Task: find the pressure at which HCl (I4mm) has a band gap of 5.8 eV ± 0.1 eV, using HSE06@PBE in GPAW. Structures were relaxed beforehand with r2SCAN+D3(BJ). Runs can be done only at 0, 1, 2, 3 and 4 GPa.

At 0 GPa, the first result is 6.7 eV. Since the first run, at an extreme setting, came out too high, the search can only move in one direction. 1 GPa is next and yields 6.6 eV. The target is still not reached after a step in the right direction, so the next run is at 2 GPa: 6.3 eV. The linear estimate from the last two runs is about 3.7 GPa, so the next run is at 4 GPa, the closest available setting: 5.8 eV. The result is close enough to 5.8 eV, and the search ends here.